This page records a search for the share of Mo replaced by Re that gives Mo (bcc) a lattice parameter a of 3.1603 Å, within 0.0005 Å. All runs were made with PET-MAD-S 1.6 in UPET. Runs can be performed at the following settings only: 0, 3.12, 6.25 and 12.5 %.

A first run at 0 % gives 3.1621 Å. Too high a value was returned by the first run, made at an extreme setting. This left settings on a single side, of which 3.12 % was taken next. It gave 3.1601 Å. This result is accepted, as it falls within the tolerance of the target. The search required two runs. An exact 3.1603 Å would be expected at about 2.81 %, as interpolated between the runs.